Target strain normal to the plane for BaSrTi2O6 (I4mm) through adjustment of the biaxial strain in the (001) plane

The target is a strain normal to the plane of 1.450 % for BaSrTi2O6 (I4mm), with a tolerance of 0.300 %. We vary the biaxial strain in the (001) plane and calculate each setting with r2SCAN in VASP 6.6.1. We can run the calculation at -2.4, -1.2, +1.2 and +2.4 %, and at no other setting.

At +2.4 %, the first calculation gives −2.173 %. The result so far is too low, and a crystal that is stretched in a plane usually gets thinner across it. On that basis the search continues with −1.2 %, which returns 1.510 %. The result lies within the tolerance, which completes the search after two runs.